Target: lattice parameter b of 4.0919 Å for Te (P3_221), within 0.0080 Å. Setting to vary: share of Te replaced by Se. Calculations with PBEsol in VASP. Settings are limited to 0, 16.7, 66.7, 83.3 and 100 %. Other values cannot be run.

First calculation at 16.7 % gives 4.2583 Å. Too high. Probe at 83.3 % to find the direction. It gives 4.0916 Å. The result is within the tolerance. The search is finished after two runs. For exactly 4.0919 Å, interpolation gives about 83.2 %.